Using PBEsol in VASP, we searched for the strain along [110] under uniaxial stress at which the density of Ti3NbCo8 (P-4m2) equalled 8.26 g/cm³ within 0.01 g/cm³. Only -2, -1, 0, +1 and +2 % were open to calculation, so the answer had to be chosen from among these values.

A first run was made at 0 %. It gave 8.30 g/cm³. At this stage the value was too high. It is known that stretching a crystal usually lowers its density. The search therefore continued with +2 %, and the result was 8.24 g/cm³.

According to a straight line through the two latest points, the target lay near +1.3 %. A run at +1 %, as close to this as possible, gave 8.27 g/cm³. The result was close enough to 8.26 g/cm³, within the tolerance, and the search stopped here.